There are 12 crystals that contain aluminium to choose from. We want one whose band gap is 1.508 eV, within 0.200 eV, and we calculate one candidate at a time with PBEsol in ABINIT 10.8.3. We start from values found in earlier calculations. The following table gives the formation energy for each candidate.

```
candidate   structure  formation energy (eV/atom)
AlIn2Sb2P       I-4m2                     -0.1035
Li3Al2GaO6         Cm                     -2.2986
AlGaSbP            Cm                     -0.2477
Al2HgS4           I-4                     -0.8495
AlInO3            R-3                     -2.3201
Al4GaP5           R3m                     -0.5416
Li3Al2GaO6       C2/m                     -2.5488
Al2InSbAs2      I-4m2                     -0.2303
LaLuAl2O6         R32                     -3.3586
Al2O3            Cmcm                     -2.8561
Al3Sb2P          P3m1                     -0.2000
HfTiAl4         F-43m                     -0.3860
```

In earlier results for crystals that contain aluminium, crystals with a higher formation energy mostly show a smaller band gap. The choice of candidate follows this trend. The first candidate is AlIn2Sb2P, which gives 0.200 eV. The value is below the target. We therefore choose Al2HgS4, which has a lower formation energy of -0.8495 eV/atom, and obtain 2.142 eV. A straight line through the last two results puts the target at a formation energy of about -0.6060 eV/atom. Of the crystals left, Al4GaP5 comes nearest, with -0.5416 eV/atom. It gives 1.392 eV. That is close enough to 1.508 eV, and the search ends with this crystal.